### Data on GaAlAs2 (Cm): share of As replaced by P and the resulting density

The question is which share of As replaced by P gives GaAlAs2 (Cm) a density of 3.241 g/cm³, within 0.060 g/cm³. It is answered by calculations with GFN1-xTB, carried out in tblite. Calculations are available only at the following settings: 0, 33.3, 50 and 83.3 %.

Starting at 50 %, the result is 3.787 g/cm³. That exceeds the target, but one point alone does not indicate which way to go. A second run at 33.3 % gives 4.029 g/cm³. The last two runs, joined by a straight line, point to about 88 %. The nearest setting that can be used is 83.3 %, giving 3.270 g/cm³. That is close enough to 3.241 g/cm³, and no further runs are made. In total three runs were needed.